Among 9 films that contain tin, one with a surface energy of 1.032 J/m² to within 0.040 J/m² is sought. Each candidate in turn is calculated with PBE in the unnamed plane-wave code.

From earlier calculations, the mean nearest-neighbour distances of the candidates are as follows.

\begin{tabular}{lrrr}
\hline
candidate & crystal structure & film & mean nearest-neighbour distance (Å) \\
\hline
SnO2(110) & rutile & 10.2 Å & 2.05 \\
Si3Ge4Sn2C(010) & Imm2 & 4.0 Å & 2.44 \\
SnPb4Te2Se3(11-20) & R3m & 6.7 Å & 2.84 \\
RbTlSnF6(11-20) & P3m1 & 6.2 Å & 2.14 \\
Sn2SeS(11-20) & R-3m & 6.3 Å & 2.81 \\
Sr2HfSnO6(100) & I4/m & 8.7 Å & 2.12 \\
PtSi2SnC2(010) & Imm2 & 9.7 Å & 1.99 \\
Sn3Bi2(0001) & P-3m1 & 7.0 Å & 3.14 \\
NiCuAgSn(110) & F-43m & 6.7 Å & 2.65 \\
\hline
\end{tabular}

Previous results for films that contain tin show mean nearest-neighbour distance and surface energy mostly moving in opposite directions, those with a larger mean nearest-neighbour distance having a lower surface energy. This guides the selection.

The search starts with SnPb4Te2Se3(11-20), which gives 0.349 J/m². Too low a result calls for a smaller mean nearest-neighbour distance. The choice falls on RbTlSnF6(11-20), whose mean nearest-neighbour distance is 2.14 Å, and it gives 0.172 J/m². The result for RbTlSnF6(11-20) moved away from the target, against the rule of thumb, so the mean nearest-neighbour distance is not all that counts. The search goes on. To raise the value, a crystal with a smaller mean nearest-neighbour distance is needed. PtSi2SnC2(010), with 1.99 Å, gives 1.336 J/m². By a linear estimate, a mean nearest-neighbour distance of about 2.03 Å should meet the target. Among the remaining crystals, SnO2(110) lies nearest with 2.05 Å. Its result is 1.021 J/m². With this result the search is complete after four runs, and this crystal is the one sought.